Using r2SCAN+D3(BJ) in the unnamed code, we look for the share of Br replaced by Cl at which CsSnBr3 (Pnma) reaches an electronic permittivity of 3.80, allowing 0.02 either way. We relaxed the structures with r2SCAN first and then ran the calculations on them. Only a fixed set of settings is available for runs, namely 0, 16.7, 58.3, 91.7 and 100 %.

At 58.3 %, the first calculation gives 3.56. That is too low, and from one run we cannot tell which way to go, so the second run is at 0 %. It gives 3.81.

This falls inside the tolerance, so the search is finished. Interpolating between the runs, we would expect exactly 3.80 at about 2.33 %.